### Searching among crystals that contain lead for a given elastic constant C11

This search looked for a crystal among 15 crystals that contain lead with an elastic constant C11 of 284 GPa, within 10 GPa. The elastic constant C11 was computed one candidate at a time, with r2SCAN+rVV10 in the unnamed plane-wave code.

For each candidate, the volume per atom was known from earlier calculations. The values were as follows.

```
candidate             structure  volume per atom (Å³)
PbCl2                      P3m1                 30.29
PbS                   rock salt                 26.22
PbBr2                      P3m1                 35.12
HfTiPb2O6                  P4mm                 13.37
ZrTiPb2O6                P4/mmm                 13.15
PbTiO3         cubic perovskite                 12.08
ZrTiSnPbO6                  R3m                 13.39
Pb3I5Br                    P3m1                 41.29
PbI2                       P3m1                 42.40
Pb3TeSeS                   P3m1                 29.62
Ba2TiPbO6                  P4mm                 14.25
Pb3BPO3                P6_3/mmc                 17.96
HfAl2PbO6                P4/mmm                 10.05
WPbSe4                   I4_1/a                 28.64
TaNbAl2Pb4O12            I4/mmm                 12.13
```

Since earlier results for crystals that contain lead mostly paired a larger volume per atom with a lower elastic constant C11, this was used to decide which candidate to try.

The first candidate was ZrTiSnPbO6, with a calculated elastic constant C11 of 246 GPa.

Since the result was below the target, I moved to a smaller volume per atom and took HfAl2PbO6 (10.05 Å³). This gave 380 GPa.

From a straight line through the last two results, the target corresponded to a volume per atom of about 12.44 Å³. Among the candidates left, TaNbAl2Pb4O12 was nearest at 12.13 Å³. Its result was 358 GPa.

Because the result was too high, the search turned to a larger volume per atom. HfTiPb2O6, with a volume per atom of 13.37 Å³, gave 278 GPa.

Since this was close enough to 284 GPa, this crystal was the one looked for and the search ended after four runs.